Choosing the pressure that gives HfCdB2O6 (R-3) its target density

The density of HfCdB2O6 (R-3) is to be brought to 6.141 g/cm³, within 0.010 g/cm³, by choosing the pressure. Each run is a SevenNet-0 calculation in SevenNet. Restrict the search to 0, 1.5, 3, 4.5 and 6 GPa, since these are the only settings at which runs can be carried out.

A first calculation at 3 GPa yields 6.215 g/cm³.

At present the value is too high. It is known that pressure raises the density, so the search moves to 1.5 GPa. This gives 6.143 g/cm³. That is close enough to the target, so we stop here.